**Searching crystals of two elements for a chosen effective hole mass**

We have 10 crystals of two elements. We want one whose effective hole mass is 0.419 mₑ, give or take 0.020 mₑ. Candidates are calculated one by one with PBE+D3 in VASP 6.6.1.

Earlier calculations give the minimum direct gap of each candidate. They are listed below.

```
candidate	structure	minimum direct gap (eV)
CdSe	wurtzite	0.62
CdS	P6_3mc	1.13
AgCl	rock salt	3.04
AlAs	zinc blende	1.90
ZnTe	zinc blende	1.24
SiSe2	Ibam	1.93
Na3P	P6_3/mmc	0.55
ZnS	P6_3mc	2.18
CdTe	wurtzite	0.73
Mg3P2	P-3m1	1.95
```

In crystals of two elements, minimum direct gap and effective hole mass mostly move together. Those with a larger minimum direct gap tend to have a larger effective hole mass. We choose with this in mind. Start with CdTe. The calculated effective hole mass is 0.172 mₑ. Too low. The next candidate should have a larger minimum direct gap. We take CdS (1.13 eV), which gives 0.314 mₑ. The last two results, joined by a straight line, point to a minimum direct gap of roughly 1.43 eV. Next: ZnTe (1.24 eV), result 0.188 mₑ. So ZnTe moved us away from the target. The rule of thumb fails here, and the minimum direct gap is not the whole story. The search goes on. A larger minimum direct gap should bring the value up. So we try AlAs, at 1.90 eV. The result is 0.234 mₑ. The value falls short. We choose ZnS next, since its minimum direct gap, 2.18 eV, is larger. It gives 0.405 mₑ. This is the crystal we were looking for.